Finding a crystal with a set Debye temperature among crystals of space group P3m1

Of 13 crystals of space group P3m1, we looked for one with a Debye temperature of 368.59 K to within 20.00 K, calculating the Debye temperature with PET-OMat-S in UPET 0.3.1 for one candidate at a time.

For guidance, the mean atomic mass was already available for every candidate, as listed.

| candidate | mean atomic mass (u) |
|---|---|
| ZrNb2MoN4 | 54 |
| LuSc3Os8 | 153 |
| Zr3TiRe8 | 151 |
| TiCo6Si3Sn3 | 65 |
| MgHgSe2 | 96 |
| AlSbAsN | 59 |
| Mg2Cu4Te3S3 | 65 |
| Ni3Pt2Si3Ge2 | 80 |
| TiAlInP3 | 47 |
| MnCoNi | 58 |
| MoSi3C4 | 29 |
| ZrCr3CN3 | 38 |
| Al4CoCu3 | 45 |

In earlier results for crystals of space group P3m1, the Debye temperature was mostly lower when the mean atomic mass was higher. The candidates were chosen with this in mind. The Debye temperature of MoSi3C4, the first candidate, was 764.52 K. The result was above the target, so MgHgSe2 came next, at a higher mean atomic mass of 96 u. It gave 179.94 K. A linear estimate from the last two results gave a mean atomic mass of about 74 u. The closest remaining candidate was Ni3Pt2Si3Ge2 (80 u), which gave 168.02 K. The step to Ni3Pt2Si3Ge2 led away from the target, against expectation, so the mean atomic mass did not tell the whole story. The search continued. To bring the value up, we picked Al4CoCu3, with a lower mean atomic mass of 45 u, and obtained 370.19 K. This was the crystal being looked for, and the search ended there.